The question is at which strain along [0001] under uniaxial stress the minimum optical phonon frequency of GaAlAs2 (R3m) reaches 41.8 cm⁻¹, within 0.4 cm⁻¹. I answered it with GFN1-xTB calculations in tblite. Only -3, -1.5, 0, +1.5 and +3 % are available as settings for the runs, so intermediate values can't be checked directly.

Starting at 0 %, the result is 44.0 cm⁻¹.

The value is above the target, but a single run doesn't show the direction. A second run at +3 % gives 47.9 cm⁻¹.

A straight line through the last two runs hits the target at about -1.7 %. The nearest setting available is -1.5 %, which gives 41.6 cm⁻¹.

That sits within the tolerance of the target, so no further runs are needed. Total: three runs.

For reference, this table lists every run from above in the order they were done.

```
strain (%)  min. optical phonon at Γ (cm⁻¹)
0                                      44.0
3                                      47.9
-1.5                                   41.6
```